Search of crystals that contain selenium for a set value of band gap

Which of 10 crystals that contain selenium has a band gap of 0.384 eV, within 0.070 eV? To answer this, the band gap is calculated for one candidate at a time with PBEsol in ABINIT 10.8.3. Before these calculations, the crystal structures were relaxed with LDA. Known values of mean atomic mass for the candidates are as follows.

```
candidate  structure  mean atomic mass (u)
Cd2SeS        Pmn2_1                 83.96
MgZnSe2          R3m                 61.91
Cd4Te2SeS       Pmm2                101.98
Cd4Se3S         Pmm2                 89.83
K2SeO         P6_3mc                 43.29
CdHgSeS          R3m                106.01
Zn8SeS7         P3m1                 51.65
Hg4Te3Se       P-43m                158.02
Cd4TeSe2S         Pm                 95.91
HgPbSeS          R3m                129.71
```

The choice is guided by earlier results for crystals that contain selenium: within that group, those with a higher mean atomic mass mostly show a smaller band gap.

The search starts with CdHgSeS, which gives 0.000 eV. Since the result falls short of the target, Cd2SeS is chosen next for its lower mean atomic mass of 83.96 u. Its value is 0.782 eV. A straight line through the last two results puts the target at a mean atomic mass of about 95.18 u. Of the candidates left, Cd4TeSe2S comes closest (95.91 u), and it gives 0.400 eV. This crystal matches the target within the tolerance and is the one sought.